This search looks for an electron affinity of 5.900 eV, within 0.100 eV, among 12 films that contain oxygen. Each candidate is calculated in turn with PBEsol+D3 in SIESTA. The geometries come from an earlier relaxation with PBEsol. Earlier calculations give the band gap of each candidate, as listed below.

```
candidate        crystal structure                    film  band gap (eV)
AlInO3(11-20)                  R3c                   7.7 Å            1.8
SiGeO4(001)                 P2_1/c                   7.0 Å            2.8
MgZn5O6(10-10)                P31m                   9.7 Å            1.7
CdSe2O5(001)                  C2/c                  13.1 Å            3.0
KBrO3(11-20)                     –  12 Å, O at the surface            3.9
Al2O3(11-20)                  R-3c                   7.2 Å            3.2
GaInO3(001)                   C2/m                  11.8 Å            0.5
K2SBr2O5(11-20)                  –  12 Å, S at the surface            3.0
LaGaO3(11-20)                 R-3c                  11.1 Å            2.7
MgZnO2(10-10)                 R-3m                   3.5 Å            1.6
SiO2(0001)                  P3_221                  10.9 Å            3.8
ZnGeO3(11-20)                  R3c                  10.1 Å            1.1
```

In earlier results for films that contain oxygen, a larger band gap usually accompanies a smaller electron affinity. Candidates are chosen with this in mind.

SiGeO4(001) is calculated first. The result is 4.235 eV.

This falls short of the target. The next candidate has a smaller band gap. We choose ZnGeO3(11-20), with 1.1 eV, which yields 5.862 eV.

The search is complete after two runs, as this crystal meets the target within the tolerance.